Which of these 13 point defects in crystals that contain hafnium reaches a change in volume per atom of −5.7 %, within 0.1 %? Candidates are calculated singly with PBE+D3(BJ) in GPAW.

From earlier calculations, the candidates have the following values of distance to the site's neighbours.

| candidate | crystal structure | defect | mean distance to neighbours (Å) |
|---|---|---|---|
| Hf2TeSe2S | P3m1 | 25% Cl | 2.6787 |
| HfTaW2Se8 | P-6m2 | 4.17% P | 2.5286 |
| ZrHfS4 | P-3m1 | As-doped, cell of 36 atoms | 2.6658 |
| ZrHfTeS3 | P3m1 | 16.7% As | 2.7487 |
| Hf2TiSe3S3 | P3m1 | Bi-doped, cell of 36 atoms | 2.8802 |
| Hf5Se2S8 | P-3m1 | As-doped, cell of 45 atoms | 2.6792 |
| HfS2 | CdI2 type | 16.7% N, +3% biaxial strain in the (0001) plane | 2.0634 |
| HfTeSe | P3m1 | Br-doped, cell of 27 atoms | 2.8002 |
| ZrHf2S6 | P-3m1 | Cl-doped, cell of 36 atoms | 2.6602 |
| ZrHfTeSeS2 | Pm | Sb-doped, cell of 24 atoms | 2.9100 |
| HfTiS4 | P-3m1 | Bi-doped, cell of 24 atoms | 2.9611 |
| ZrHfSe2S2 | P-3m1 | Cl-doped, cell of 24 atoms | 2.6461 |
| ZrHf3SeS7 | Cm | Y-doped, cell of 24 atoms | 2.6669 |

For point defects in crystals that contain hafnium, earlier results show that those with a larger distance to the site's neighbours mostly have a larger change in volume per atom, so the choice follows distance to the site's neighbours.

1. The search begins with HfTaW2Se8 with 4.17% P, giving −0.9 %.
2. To bring the value down, we choose a smaller distance to the site's neighbours. HfS2 with 16.7% N has 2.0634 Å and gives −5.7 %.

This is the crystal sought, found after two runs.